## Finding the pressure at which Na2Te (antifluorite) reaches a set minimum direct gap

For Na2Te (antifluorite) I look for the pressure that brings the minimum direct gap to 3.368 eV, give or take 0.030 eV, using r2SCAN+D3(BJ) in VASP 6.6.1. The settings available to me are 0, 2, 4 and 6 GPa, and no others.

Starting point: 0 GPa, giving 2.773 eV. With the first run at an end of the range and its value too low, only settings on one side remain. I tried 2 GPa and got 3.056 eV. From a straight line through the last two runs the target should lie at about 4.2 GPa. At 4 GPa, the closest I can use, I get 3.216 eV. Drawing a straight line through the last two results, I expect the target near 5.9 GPa. I run the closest setting, 6 GPa, and get 3.366 eV. Close enough to 3.368 eV. I stop the search after four runs.